### Biaxial strain in the (110) plane as a control on the density of LuS (rock salt)

Using PBEsol in SIESTA, we searched for the biaxial strain in the (110) plane giving a density of 9.36 g/cm³ for LuS (rock salt), to within 0.02 g/cm³. Only the settings -3, -2, -1 and 0 % were accessible to the calculations.

The first run, at 0 %, gave 9.17 g/cm³. -1 % came next and gave 9.27 g/cm³. It was chosen because the value had been too low and stretching a crystal usually lowers its density.

Following a straight line through the previous two runs to about -1.9 %, we ran at the nearest setting, -2 %, and obtained 9.37 g/cm³. The value was within the tolerance, which ended the search.